Which of the crystals of space group P4/mmm has the formation energy I am after

Target: a formation energy of -2.313 eV/atom, within 0.100 eV/atom, among 13 crystals of space group P4/mmm. Calculations are PBE in VASP 6.6.1, one candidate per run.

Candidates with their mean atomic mass, known in advance:

| candidate | mean atomic mass (u) |
|---|---|
| VW2MoSi8 | 61.60 |
| Ca2NbRuO6 | 37.01 |
| MnFe2Co2Ni | 57.20 |
| K2ScTa2O8 | 47.16 |
| ZrHfGe2 | 103.74 |
| Lu4Ga16Co3 | 86.62 |
| AlBBi2O6 | 55.17 |
| LiAgBrCl | 57.54 |
| Er2Ga8Co | 86.48 |
| SmTiSO2 | 52.46 |
| Sr2TiCrO6 | 37.11 |
| Ni2AuSn | 108.27 |
| TaRuC2 | 76.51 |

Earlier results for crystals of space group P4/mmm show that those with a higher mean atomic mass mostly have a higher formation energy. I use this to choose the next candidate.

Candidate 1 is Er2Ga8Co. Result: -0.477 eV/atom. Too high. I moved to K2ScTa2O8, whose mean atomic mass is lower (47.16 u), and got -2.312 eV/atom. This is within tolerance, so the search ends here after two runs.